The minimum direct gap of SnSiO4 (Cmmm) is to be brought to 2.2 eV, within 0.1 eV, by choosing the biaxial strain in the (001) plane. LDA calculations in Elk 10.4.9 are used. All structures were first relaxed with PBEsol. The values were then calculated on these structures. The possible settings are -0.75, 0, +0.75 and +1.5 %. Values between them were not calculated.

At +0.75 %, the first result is 1.9 eV. This falls short of the target. A second run is needed to find the direction. At +1.5 %, the value is 1.8 eV. The last run moved further from the target. The search turns to -0.75 %. This yields 2.2 eV. The result lies within the tolerance. No further runs were needed.